Search for the biaxial strain in the (100) plane that brings the minimum direct gap of KNbO3 (Amm2) to 2.45 eV, within 0.02 eV. The values are calculated with PBEsol in VASP. The calculations can be done at -2.25, -1.5, -0.75 and 0 % and at no other setting.

First run: 0 %, giving 2.75 eV.

A value that is too high at an end setting leaves one direction open. The search takes that direction. -0.75 % gives 2.60 eV.

By a linear estimate the target lies near -1.50 %. The nearest setting available is -1.5 %. Result: 2.45 eV.

The target was 2.45 eV. This result is within the tolerance, so the search ends.